Out of 16 crystals of space group Cm, I want one whose formation energy comes to -1.677 eV/atom within 0.080 eV/atom. The calculations use PBE in VASP, and I do them for one candidate at a time.

I collected the mean nearest-neighbour distance of the candidates from earlier calculations in the following table.

| candidate | mean nearest-neighbour distance (Å) |
|---|---|
| Mg2Cd3Te4S | 2.718 |
| ScIn5N6 | 2.160 |
| BaSrTi2O6 | 2.050 |
| GdGa2InO6 | 1.972 |
| BaSrMg2 | 3.438 |
| AlGa4P4N | 2.225 |
| Y2In3BN6 | 2.002 |
| MgCdSn2O6 | 2.054 |
| Bi4P3Cl3 | 2.588 |
| W5Mo3N8 | 2.162 |
| Zn4CdTe2Se2S | 2.495 |
| CsKH4SO5 | 1.493 |
| TaNb2N3 | 2.230 |
| GaIn5SbAs4P | 2.612 |
| Bi5Sb3Te3Se3 | 2.977 |
| Cd6Te5S | 2.766 |

Among crystals of space group Cm, a larger mean nearest-neighbour distance has mostly gone with a higher formation energy in earlier results, so I chose the next candidate on that basis. Starting with BaSrTi2O6, I obtain a formation energy of -3.128 eV/atom. The value lies below the target, which points to a larger mean nearest-neighbour distance. The next candidate is Cd6Te5S, with 2.766 Å, and it yields -0.466 eV/atom. A straight line through the last two results puts the target at a mean nearest-neighbour distance of about 2.440 Å. Of the remaining candidates, Zn4CdTe2Se2S comes nearest (2.495 Å), and it gives -0.587 eV/atom. Above the target, so next comes MgCdSn2O6, whose mean nearest-neighbour distance is smaller at 2.054 Å. It gives -1.678 eV/atom. This crystal meets the criterion, so I stopped after four runs.